Out of 10 crystals that contain bismuth, the search looks for one with a minimum direct gap of 2.514 eV ± 0.100 eV. Each candidate is calculated in turn with G0W0@PBEsol in VASP 6.6.1. Structural relaxation was carried out separately, with PBEsol, before the properties were computed.

For every candidate, the mean atomic mass is available in advance, as shown here.

| candidate | mean atomic mass (u) |
|---|---|
| Li3Bi (Fm-3m) | 57.45 |
| KHf2BiO6 (Amm2) | 70.11 |
| KBiS2 (R-3m) | 78.05 |
| YV2BiO8 (I-4m2) | 43.98 |
| ZrCoBi (half-Heusler) | 119.71 |
| YNiBi (half-Heusler) | 118.86 |
| TlBiS2 (R-3m) | 119.37 |
| ScNiBi (half-Heusler) | 104.21 |
| Ca2BiCl (P3m1) | 81.15 |
| RbBiS2 (R-3m) | 89.64 |

The search draws on a tendency seen in earlier results for crystals that contain bismuth, where those with a higher mean atomic mass mostly have a smaller minimum direct gap.

KHf2BiO6 is taken first. Its minimum direct gap comes out as 5.287 eV. To bring the result down, a crystal with a higher mean atomic mass is chosen, namely YNiBi at 118.86 u, and it yields 1.080 eV. A straight line through the last two results puts the target at a mean atomic mass of about 102.24 u. Of the remaining candidates, ScNiBi comes nearest (104.21 u) and gives 1.084 eV. Since the result is below target, Ca2BiCl is chosen for its lower mean atomic mass of 81.15 u. It gives 1.509 eV. This result is too low. A crystal with a lower mean atomic mass is therefore next. This is KBiS2, with a mean atomic mass of 78.05 u. It gives 2.529 eV. The search therefore ends with this crystal, having required five runs in total.